Finding the pressure that sets the lattice parameter a of LuYAl2O6 (I-42m)

The goal is a lattice parameter a of 5.101 Å for LuYAl2O6 (I-42m), within 0.009 Å. We vary the pressure and calculate with PBE in the unnamed code. Calculations are available only at 0, 5, 10, 15 and 20 GPa.

A first run at 0 GPa yields 5.237 Å.

The current result is too high. It is known that pressure usually shortens the lattice parameters. The search therefore moves to 5 GPa, which gives 5.185 Å.

A straight line through the last two runs reaches the target at about 13.1 GPa. The nearest available setting is 15 GPa. It gives 5.100 Å.

The tolerance is met, and the search ends here.